Looking among crystals that contain germanium for a given effective electron mass

We want to find, among 9 crystals that contain germanium, a crystal whose effective electron mass is 0.26 mₑ, allowing 0.02 mₑ. The effective electron mass is calculated for one candidate after another with LDA in SIESTA 5.4.2. The structures used here were not relaxed with the same method. They had been relaxed earlier with PBE.

Earlier calculations give the band gap of each candidate, as listed below.

| candidate | structure | band gap (eV) |
|---|---|---|
| MgZnSiGeO6 | R3 | 3.324 |
| ZrHfSiGeO8 | I-4 | 3.864 |
| ZrSi2GeO8 | P2/m | 1.216 |
| Ge6Sn3Te3Se2S4 | Cm | 0.397 |
| ZrSiGe2O6 | P4/mmm | 0.878 |
| Si3Ge | P3 | 0.322 |
| Sr2ZrGeO6 | Fm-3m | 3.821 |
| Hf2SiGeO8 | Pmmm | 1.033 |
| Cs2GePbI6 | P4/mmm | 0.824 |

Earlier results for crystals that contain germanium show that those with a larger band gap mostly have a larger effective electron mass, and this guides the choice.

Our first choice is MgZnSiGeO6. The result is 0.32 mₑ. That is too high, so we turn to a crystal with a smaller band gap: ZrSi2GeO8, whose band gap is 1.216 eV. It gives 0.67 mₑ. Contrary to the rule of thumb, ZrSi2GeO8 took us further from the target. The band gap alone does not decide the outcome, and we carry on. Since the value is too high, we pick a candidate with a smaller band gap. That is Si3Ge, at 0.322 eV, which yields 0.25 mₑ. So this is the crystal in question, and no further candidates need to be checked.